Shear strain between [001] and [010] needed to reach a target mean nearest-neighbour distance for TiTa2Nb3N6 (Cm)

For TiTa2Nb3N6 (Cm), runs with PBEsol in VASP 6.6.1 search for the shear strain between [001] and [010] that brings the mean nearest-neighbour distance to 2.1373 Å, within 0.0010 Å. At settings other than 0, +2.25, +4.5 and +6.75 %, no runs can be done.

A first calculation at 0 % returns 2.1441 Å. With the first run at a limit of the range and its value too high, the remaining choices all lie on one side. The run at +4.5 % yields 2.1292 Å. A straight line through the last two runs reaches the target at about +2.1 %. The nearest available setting, +2.25 %, gives 2.1373 Å. The target of 2.1373 Å is met within the tolerance, and the search is complete after three runs.